We search 13 crystals that contain bromine for a maximum zone-centre phonon frequency without LO shift of 1539.9 cm⁻¹, within 100.0 cm⁻¹. The calculations use rVV10 in the unnamed plane-wave code. One candidate is done at a time.

Earlier calculations give the bulk modulus of each candidate:

| candidate | bulk modulus (GPa) |
|---|---|
| NbBr3O (C2/m) | 25.85 |
| SiH22C16Br6N2F2 (P-1) | 13.68 |
| Ge2BrN (Pmn2_1) | 28.41 |
| PbH22C16Br6N2F2 (P-1) | 12.99 |
| MnCoBr2Cl2 (C2/m) | 23.98 |
| MoAsBr (P-6m2) | 49.28 |
| MnNiBr2Cl2 (C2/m) | 26.28 |
| H7C14BrN2 (P-1) | 15.05 |
| H2C9S2Br2N2 (P-1) | 18.74 |
| SnAs2H22C16Br6F2 (P-1) | 10.63 |
| MgMnBr2Cl2 (C2/m) | 22.76 |
| Pb3I5Br (P3m1) | 17.40 |
| SnBiBr (P3m1) | 30.12 |

In crystals that contain bromine, the maximum zone-centre phonon frequency without LO shift is mostly lower where the bulk modulus is higher. Earlier results show this, and we use it to choose.

1. First candidate: SiH22C16Br6N2F2, giving 3168.4 cm⁻¹.
2. Too high. Next comes a crystal with a higher bulk modulus, MnNiBr2Cl2 (26.28 GPa). Result: 235.3 cm⁻¹.
3. A straight line through the last two results puts the target at a bulk modulus of about 20.68 GPa. Of the candidates left, H2C9S2Br2N2 comes nearest, at 18.74 GPa. It gives 3102.1 cm⁻¹.
4. The last two results define a straight line. It meets the target near a bulk modulus of 22.85 GPa. Closest left: MgMnBr2Cl2, at 22.76 GPa, giving 290.5 cm⁻¹.

After four runs, no crystal was found. The wanted crystal should have a bulk modulus from 18.74 GPa to 22.76 GPa. This follows from the results and from the rule that guided the search. None of the remaining candidates falls in that window. The nearest value came from MgMnBr2Cl2: 290.5 cm⁻¹.